Among 9 crystals of space group P2/c that contain oxygen, one with a band gap of 5.280 eV to within 0.080 eV was sought. Candidates were calculated one at a time with mBJ in VASP 6.6.1. Structural relaxation had been carried out separately with r2SCAN, prior to the calculations reported here. The mean atomic mass is already known for every candidate and is listed below.

| candidate | mean atomic mass (u) |
|---|---|
| TaInO4 | 60 |
| VGaO4 | 31 |
| ZrTiO4 | 34 |
| LuNbO4 | 55 |
| NbInO4 | 45 |
| NbFeO4 | 35 |
| NbAlO4 | 31 |
| ScNbO4 | 34 |
| VInO4 | 38 |

Among crystals of space group P2/c that contain oxygen, a higher mean atomic mass has mostly gone with a larger band gap in earlier results, and the choice of candidates follows this trend. For NbFeO4, the first candidate, the result is 1.902 eV. Below target. Next is TaInO4, chosen for its higher mean atomic mass (60 u), with the result 5.224 eV. Hence this crystal is the one being looked for, and no further candidates need to be examined.